For Zn3AlInO6 (R3m), the question is which biaxial strain in the (0001) plane gives an in-plane stress of 2.596 GPa within 0.300 GPa. Each run is an LDA calculation in SIESTA. The answer is limited to the computed settings, which are -1, -0.5, +0.5 and +1 %.

A first calculation at -0.5 % yields -1.576 GPa. The current result is too low, and more stretching needs more tensile stress. The search therefore moves to +1 %. This gives 2.730 GPa. This value is close enough to 2.596 GPa, so no further runs are needed. Total: two runs. Interpolation between the runs puts the exact value of 2.596 GPa at about +0.953 %.